Finding the share of Si replaced by Sn that gives SiO2 (P6_3/mmc) its target mean nearest-neighbour distance

At which share of Si replaced by Sn does the mean nearest-neighbour distance of SiO2 (P6_3/mmc) hit 1.6187 Å, within 0.0100 Å? We find out by running PBEsol calculations in SIESTA. The settings available for runs are 0, 25, 50, 75 and 100 %, and only those.

We start at 50 % and get 1.6738 Å. Since the result is too high and a single run gives no direction, we add a run at 100 %, which gives 1.9338 Å. Since the result moved the wrong way, we go to the other side, at 25 %, and get 1.6414 Å. The last step went the right way but not far enough, so we go further, to 0 %. It gives 1.6151 Å. The search ends here, since this is within the tolerance. Total: four runs.